Finding the pressure that gives ZnS (wurtzite) the wanted mean nearest-neighbour distance

This section looks for the pressure that brings the mean nearest-neighbour distance of ZnS (wurtzite) to 2.3047 Å within 0.0040 Å. Each run is a PBEsol calculation in Quantum ESPRESSO 7.5. Calculations are limited to this set: 0, 2.5, 5 and 7.5 GPa.

The first setting is 5 GPa, which gives 2.2765 Å. We know that pressure usually brings the atoms closer together. With the current value too low, that points towards 2.5 GPa, and the run there gives 2.2946 Å. From the last two runs, a linear estimate puts the target at roughly 1.1 GPa. We run at 0 GPa, as close as we can get, and obtain 2.3169 Å. No available setting hits the target. The settings 0 GPa and 2.5 GPa are neighbours, and 2.3047 Å falls between their results without either coming close enough. The best we have is 2.5 GPa, which gives 2.2946 Å. Interpolating linearly between them, the target would be reached at about 1.4 GPa.

Below is the full list of runs, kept in the order in which they were made.

| pressure (GPa) | mean nearest-neighbour distance (Å) |
|---|---|
| 5 | 2.2765 |
| 2.5 | 2.2946 |
| 0 | 2.3169 |